Which of 13 crystals of space group Pm has a minimum optical phonon frequency of 86.7 cm⁻¹, within 5.0 cm⁻¹? The minimum optical phonon frequency is calculated for one candidate at a time with PET-OMat-S in UPET 0.3.1.

Earlier calculations give the bulk modulus of each candidate, as listed below.

```json
[
  {"candidate": "CoNi4Pt3Si8", "bulk modulus (GPa)": 171},
  {"candidate": "Fe9CoPdPt", "bulk modulus (GPa)": 163},
  {"candidate": "Ni3PtGe4", "bulk modulus (GPa)": 132},
  {"candidate": "MnFe4Co3Pt2", "bulk modulus (GPa)": 186},
  {"candidate": "Ta3MoSi4", "bulk modulus (GPa)": 205},
  {"candidate": "CoPd3Pt2Si3", "bulk modulus (GPa)": 166},
  {"candidate": "FeCo2PdB4", "bulk modulus (GPa)": 265},
  {"candidate": "Fe2CoNiB4", "bulk modulus (GPa)": 269},
  {"candidate": "CoNi3B4", "bulk modulus (GPa)": 267},
  {"candidate": "Co6NiPd", "bulk modulus (GPa)": 166},
  {"candidate": "V3Bi3N8", "bulk modulus (GPa)": 55},
  {"candidate": "Pt4RuMoSi6", "bulk modulus (GPa)": 184},
  {"candidate": "In2NiCu4Ag", "bulk modulus (GPa)": 110}
]
```

Earlier results for crystals of space group Pm show that those with a higher bulk modulus mostly have a higher minimum optical phonon frequency. This guides the choice of the next candidate. The calculation for Fe9CoPdPt, the first candidate, gives 70.8 cm⁻¹. That is too low, so a crystal with a higher bulk modulus comes next: MnFe4Co3Pt2, whose bulk modulus is 186 GPa. It gives 75.7 cm⁻¹. Too low, so Ta3MoSi4 is tried next, with a higher bulk modulus of 205 GPa. Its result is 104.8 cm⁻¹. The search ended without a match. Judging by the results so far and the rule that guided the search, the wanted crystal should have a bulk modulus between 186 GPa and 205 GPa, but none of the untried candidates falls in that range. The closest result was that of MnFe4Co3Pt2, at 75.7 cm⁻¹.